This search looks for the biaxial strain in the (001) plane at which ZrHfTi2O8 (C222) has a density of 5.172 g/cm³, within 0.009 g/cm³. Each run uses PBE in VASP 6.6.1. Runs are available only at 0, +1.5, +3 and +4.5 %.

At +3 %, the first run gives 5.116 g/cm³. So far the result is too low. Because stretching a crystal usually lowers its density, the search moved to 0 %. That run gave 5.238 g/cm³.

A linear estimate from the last two runs puts the target near +1.6 %. The closest setting is +1.5 %, which gives 5.175 g/cm³. No further runs are needed. The tolerance is met.